Here we want to know what biaxial strain in the (110) plane brings the minimum optical phonon frequency of Si2Sn (I-4m2) to 26 cm⁻¹, within a tolerance of 1 cm⁻¹. Each step is a calculation with GFN1-xTB using tblite 0.8.0. Before you choose, check which settings are available. The calculations exist only for -1.6, -0.8, 0, +0.8 and +1.6 %.

The first calculation, at 0 %, gives 37 cm⁻¹. That is too high. With only one run, we do not yet know which way to go, so a second run is made at +0.8 %. It gives 38 cm⁻¹.

This step went in the wrong direction. Turning around, we run at −1.6 % and get 26 cm⁻¹. Here the result matches the target of 26 cm⁻¹ within the tolerance, and the search ends.